**Search over biaxial strain in the (100) plane for a target minimum direct gap of SnS (Pnma)**

This section records a search for the biaxial strain in the (100) plane at which the minimum direct gap of SnS (Pnma) equals 1.488 eV to within 0.020 eV. All runs used HSE06@PBE in GPAW 26.7.0. All calculations start from structures that I relaxed earlier with rVV10. I can only run the calculation at the following settings: -1.2, 0, +1.2 and +2.4 %.

A first calculation at 0 % gives 1.533 eV.

The value is too high. With a single run the direction is not yet clear, so I tried -1.2 % next, which gives 1.424 eV. The search ends here without a match. -1.2 % and 0 % are neighbours among the available settings, and 1.488 eV lies between their results. Neither result is within the tolerance. Of the two, 0 % comes closest with 1.533 eV. A linear interpolation places the target at about -0.5 %.